Searching lead-doped crystals for a wanted substitution energy

Let's search 15 lead-doped crystals for one whose substitution energy comes to 4.1 eV, within 0.3 eV, calculating one candidate at a time with PBE in the unnamed plane-wave code. Earlier calculations have the distance to the site's neighbours for all the candidates, listed below.

```
candidate  crystal structure                             defect  mean distance to neighbours (Å)
Ti2TaVSi4               Pmm2         Pb-doped, cell of 32 atoms                            2.965
Ga2TeS2               I4_1md         Pb-doped, cell of 30 atoms                            2.843
ZrTiInN                P-6m2         Pb-doped, cell of 32 atoms                            3.111
AlGa2N3               P6_3mc         Pb-doped, cell of 36 atoms                            2.280
Bi3SbTe6                   –  Pb-doped, sheet, cell of 20 atoms                            3.224
AlGaB4N6                  Cm         Pb-doped, cell of 72 atoms                            2.111
GaP                 wurtzite         Pb-doped, cell of 36 atoms                            2.670
Ti5SnN6                 C2/m         Pb-doped, cell of 24 atoms                            2.672
Co2NiS4             I4_1/amd         Pb-doped, cell of 28 atoms                            2.619
Sc6In2CN               Fm-3m         Pb-doped, cell of 40 atoms                            3.211
GeSn                wurtzite         Pb-doped, cell of 36 atoms                            2.757
Al2In3N5                 R3m         Pb-doped, cell of 40 atoms                            2.248
AlGa3P4                 Amm2         Pb-doped, cell of 32 atoms                            2.682
Sc3GaO6                  R-3         Pb-doped, cell of 40 atoms                            2.321
AlGa3O6                   Cm         Pb-doped, cell of 30 atoms                            2.171
```

So for lead-doped crystals, earlier results say the distance to the site's neighbours and the substitution energy mostly move in opposite directions. A larger distance to the site's neighbours tends to mean a lower substitution energy, and we pick on that basis.

We start with Pb-doped GeSn, whose substitution energy comes out as 0.5 eV. This undershoots. The search turns to Pb-doped AlGa2N3, whose distance to the site's neighbours is smaller at 2.280 Å. The result is 4.2 eV. That matches 4.1 eV, so the search ends here after two runs.